The question is at which strain along [001] under uniaxial stress the mean nearest-neighbour distance of Ga6Sb3As2P (Pm) reaches 2.5111 Å, within 0.0008 Å. I answered it with PBE calculations in VASP. Settings other than -1.5, -0.75, 0, +0.75 and +1.5 % cannot be run.

At -1.5 %, the first run gives 2.5034 Å. The value so far is too low. Since stretching a crystal usually moves its atoms apart, the next run was 0 %, which gave 2.5116 Å. The result is within the tolerance. The search is finished after two runs.